**Finding the biaxial strain in the (001) plane at which LaTaO4 (Cmc2_1) reaches a target volume per atom**

Question: at which biaxial strain in the (001) plane does the volume per atom of LaTaO4 (Cmc2_1) reach 13.33 Å³, within 0.01 Å³? Calculations with LDA in Quantum ESPRESSO 7.5 answer it. Runs are possible only at 0, +0.5, +1 and +1.5 %.

We start at 0 % and get 13.13 Å³.

Because stretching a crystal usually gives it more volume, a value that is too low calls for a step toward +1 %. That run yields 13.27 Å³.

A straight line through the last two runs reaches the target near +1.43 %. The nearest available setting is +1.5 %, which gives 13.34 Å³.

The value falls within the tolerance. No further run is needed.